At which biaxial strain in the (10-10) plane the strain normal to the plane of ZnCO3 (R-3c) reaches 1.0 %, within 0.2 %, is determined below by a series of PET-OMat-S calculations in UPET. The available runs are restricted to the settings -3, -1.5, +1.5 and +3 %.

Starting at +1.5 %, the calculation returns -1.0 %.

It is known that a crystal that is stretched in a plane usually gets thinner across it. With the present value too low, the appropriate next setting is -3 %, and it gives 2.5 %.

A straight line through the last two runs reaches the target at about -1.1 %. The nearest available setting is -1.5 %, which gives 1.1 %.

This meets the target within the tolerance, and the search is concluded.